### Biaxial strain in the (0001) plane and the strain normal to the plane of GaInTeSe (R3m): locating a target value

Exercise: at which biaxial strain in the (0001) plane does the strain normal to the plane of GaInTeSe (R3m) reach -2.62 %, within 0.20 %? We answer this with calculations using LDA in GPAW 26.7.0. A calculation is possible at -3, -1.5, +1.5 and +3 %, but at no other setting.

The first run is at -3 %. It gives 2.38 %. We have a value that is too high. It is known that a crystal that is stretched in a plane usually gets thinner across it. This points to -1.5 % as the next setting. That run gives 1.21 %. By a linear estimate, the target is reached at about +3.4 %. We take +3 %, the nearest setting. The run gives -2.55 %. The result lies within the tolerance. We are done after three runs.

For reference, the runs are listed below in the order in which they were made.

| strain (%) | normal strain (%) |
|---|---|
| -3 | 2.38 |
| -1.5 | 1.21 |
| 3 | -2.55 |